You want to know which of 15 films with (001) faces that contain arsenic comes to a work function of 3.68 eV, give or take 0.04 eV. I work through them one at a time with PBE in VASP 6.6.1.

We already have the mean nearest-neighbour distance for every candidate from earlier calculations. They are:

```
candidate      crystal structure                     film  mean nearest-neighbour distance (Å)
Mn2As(001)                P4/nmm                    6.3 Å                                2.550
AgAs2(001)                  Pnnm                    6.8 Å                                2.528
LaAs(001)              rock salt                   12.4 Å                                3.040
ZrAs2(001)                  Pnma                   18.2 Å                                2.696
In5As3N2(001)                  –   14 Å, N at the surface                                2.540
PdAs2(001)                  Pa-3                    9.1 Å                                2.474
CuAsS(001)                  Pnma                    5.5 Å                                2.179
Sc2AlAs3(001)               Immm                   17.2 Å                                2.649
Ni2AsPS2(001)               P2_1                    5.6 Å                                2.235
GaCo2As(001)                P2_1                    4.7 Å                                2.353
In5As3P2(001)                  –   14 Å, P at the surface                                2.765
AlAs(001)                      –   8 Å, Al at the surface                                2.596
Hg2As3I(001)                C2/c                   16.6 Å                                2.615
W3Si4As2(001)                  –  12 Å, As at the surface                                2.634
YAs(001)               rock salt                   14.6 Å                                2.875
```

Earlier results for films with (001) faces that contain arsenic show that those with a larger mean nearest-neighbour distance mostly have a smaller work function, and I use that to guide the choice.

1. Ni2AsPS2(001) goes first, at 4.83 eV.
2. Too high, so I move to a larger mean nearest-neighbour distance. YAs(001) has 2.875 Å and comes out at 4.04 eV.
3. That is too high, so I take a crystal with a larger mean nearest-neighbour distance next: LaAs(001), whose mean nearest-neighbour distance is 3.040 Å. It gives 3.70 eV.

This meets the target 3.68 eV within the tolerance, and the search ends with this crystal.